Our question: at what biaxial strain in the (001) plane does the density of BiFeO3 (P4mm) reach 7.836 g/cm³, within 0.005 g/cm³? We answer it with rev-vdW-DF2 calculations in VASP 6.6.1. Keep in mind that we cannot pick any setting we like. Runs exist for 0, +1, +2 and +3 % and nothing else.

Run one, at 0 %, gives 7.926 g/cm³. Physics tells us that stretching a crystal usually lowers its density. The value is too high, so we step to +2 %. The result is 7.838 g/cm³. That meets the tolerance. No further runs are needed.